The aim is to locate the biaxial strain in the (010) plane for which SiGeN2O (Cc) has a mean nearest-neighbour distance of 1.705 Å, accurate to 0.001 Å, and VASP 6.6.1 calculations at the PBEsol level serve this purpose. Because runs can be performed only at -3, -1.5, 0, +1.5 and +3 %, the discussion that follows is confined to these settings.

At 0 %, the initial calculation yields 1.699 Å. The result so far was too low, and since stretching a crystal usually moves its atoms apart, the next run used +1.5 %, which gave 1.705 Å. The result is therefore close enough to the target, and the search concluded after two runs.